The question is at which share of Pb replaced by Mg the lattice parameter a of PbSe (rock salt) reaches 5.6997 Å, within 0.0400 Å. We answer it with r2SCAN calculations in VASP. The settings we can actually compute are 0, 25, 50, 75 and 100 %, and no others.

We start at 100 % and get 5.4639 Å.
The first run used a setting at the end of the range. Its result was too low. Only settings on one side remain. The next run uses 50 %. It gives 5.8982 Å.
A linear estimate through the last two runs points to about 73 %. We run the nearest setting, 75 %, and obtain 5.7091 Å.
That is within the tolerance, so the search stops here.